This search concerns SnSb (rock salt): which strain along [001] under uniaxial stress brings its transverse strain to −0.04 %, within 0.01 %? Each run is a calculation with MACE-MPA-0 in MACE. The runs are restricted to the settings -1, -0.5, +0.5 and +1 %. Intermediate values cannot be computed.

At −0.5 %, the first calculation yields 0.04 %. It is known that a crystal that is stretched in one direction usually shrinks across it. With the current value too high, this points to +0.5 % as the next setting, which gives −0.04 %. The result lies within the tolerance of the target value, so the search is complete after two runs.